We look among 13 films that contain cadmium for one with a band gap of 0.990 eV, within 0.070 eV. The candidates are calculated one after the other with PBEsol, using VASP.

Each candidate's mean nearest-neighbour distance, known from earlier work of this kind, is given in the table that follows.

| candidate | crystal structure | film | mean nearest-neighbour distance (Å) |
|---|---|---|---|
| CsCd2(110) | – | 8 Å, Cd at the surface | 3.617 |
| MgCdTe2(110) | I-42d | 9.1 Å | 2.753 |
| MgCd3Se3S(11-20) | R3m | 10.6 Å | 2.537 |
| Cd2As2SO6(110) | – | 11 Å, S at the surface | 1.835 |
| CdPb(11-20) | R-3m | 10.1 Å | 3.045 |
| CdGeN2(11-20) | P3m1 | 6.6 Å | 1.899 |
| Mg10CdPb(10-10) | P-62m | 9.5 Å | 2.970 |
| CdHgS2(100) | Pmn2_1 | 6.2 Å | 2.468 |
| Cd3Se2S(10-10) | P-3m1 | 10.2 Å | 2.563 |
| Mg15Cd2Ag3(0001) | – | 12 Å, Cd at the surface | 3.006 |
| Y3Mg2CdPt3(110) | – | 8 Å, Mg at the surface | 2.848 |
| Cd5HgTe3Se3(010) | Cm | 13.4 Å | 2.655 |
| CdSe(10-10) | wurtzite | 14.9 Å | 2.602 |

For films that contain cadmium, previous results indicate that the band gap is mostly smaller where the mean nearest-neighbour distance is larger. The search makes use of this when choosing the next crystal. The search begins with MgCd3Se3S(11-20), for which the calculation gives 1.566 eV. Since the value exceeds the target, the next candidate should have a larger mean nearest-neighbour distance. This is Y3Mg2CdPt3(110), at 2.848 Å, which yields 0.000 eV. The last two results, taken on a straight line, point to a mean nearest-neighbour distance of about 2.651 Å. We therefore take Cd5HgTe3Se3(010), whose mean nearest-neighbour distance of 2.655 Å is nearest, and obtain 0.805 eV. Assuming a straight line through the last two results gives an estimated mean nearest-neighbour distance of 2.611 Å. Of the candidates still open, CdSe(10-10), with 2.602 Å, is closest. It gives 1.004 eV. The result fits the target, so this is the crystal in question. In all, four runs were made.